The question addressed is at which share of Sr replaced by Ba the distance to the site's neighbours of SrO2 (Cmcm) comes to 2.642 Å, within 0.001 Å. It is answered with HSE06 calculations in the unnamed plane-wave code. Only the settings 0, 6.25, 12.5 and 25 % are available for runs.

The initial calculation is performed at 25 % and yields 2.649 Å. 12.5 % was chosen next and gave 2.642 Å. It was selected because the first run, made at an extreme setting, gave a value that was too high, which leaves only the settings on one side. The tolerance is met, and the search is concluded after two runs.